Among 10 crystals that contain rhenium, I'm looking for one whose density of states near the Fermi level comes to 0.52 states/eV per atom, within 0.01 states/eV per atom. Method: r2SCAN in VASP 6.6.1, one candidate per run. The geometries used here were relaxed with PBEsol first. The mean atomic mass is already known for each candidate:

```
candidate          mean atomic mass (u)
CrReS4 (P2/m)                        61
ScTaV2Re2 (Imm2)                    117
Re3B (Cmcm)                         142
Sr2VReS6 (Fm-3m)                     60
LiReBiSb (I4/mmm)                   131
Sr2TiReO6 (Fm-3m)                    51
YTaZnRe (F-43m)                     130
MgTaZnRe (F-43m)                    114
Mg4ReN4 (P-43m)                      38
Sr2VReO6 (Fm-3m)                     51
```

Among crystals that contain rhenium, a higher mean atomic mass has mostly gone with a higher density of states near the Fermi level in earlier results, so the search uses that as a guide. I started with CrReS4, which gives a density of states near the Fermi level of 0.35 states/eV per atom. Too low. Going to a higher mean atomic mass, I picked MgTaZnRe (114 u), which gives 0.45 states/eV per atom. That's too low, so next is a crystal with a higher mean atomic mass: Re3B, at 142 u. It gives 0.52 states/eV per atom. That is the one. Finished after three runs.